Matching a required band gap within a set of crystals of space group Pmn2_1

Among 12 crystals of space group Pmn2_1, one with a band gap of 2.312 eV (within 0.300 eV) is sought. Candidates are calculated one after the other with HSE06@PBE in GPAW. Structural relaxation was done separately with PBE, and the relaxed structures were used as input. The known values of mean atomic mass for all candidates are given in the following table.

```
candidate   mean atomic mass (u)
CaMgF4                      23.4
Ca2Zr2SO5                   37.5
BaMgF4                      39.6
In2TeS                      97.3
CdZnS2                      60.5
Al4SiGeS10                  33.1
CaSO4                       22.7
GaInAsP                     72.6
SrMgF4                      31.3
ZnCd2TeSeS                  88.1
Al2SbAs                     62.7
Li3PO4                      14.5
```

For crystals of space group Pmn2_1, earlier results show that a higher mean atomic mass mostly goes with a smaller band gap. This was used to guide the choice. The first candidate is Al4SiGeS10, for which a band gap of 3.022 eV is obtained. Too high a value is obtained, so the search moves to a higher mean atomic mass. BaMgF4, at 39.6 u, gives 7.912 eV. The rule of thumb fails for BaMgF4, whose result is further from the target. This shows that mean atomic mass is not the whole story, and the search continues. To bring the result down, ZnCd2TeSeS was tried, having a higher mean atomic mass of 88.1 u. It gives 1.182 eV. The linear estimate based on the last two points gives a mean atomic mass of about 80.0 u. Among the candidates not yet calculated, GaInAsP is closest at 72.6 u. It gives 0.929 eV. The result for GaInAsP moved away from the target, against the rule of thumb, so mean atomic mass is evidently not all that matters. The search is continued. As the result is below the target, CdZnS2 was chosen next for its lower mean atomic mass (60.5 u). This gives 2.365 eV. With the target of 2.312 eV matched within tolerance, the search ends at this crystal after five runs.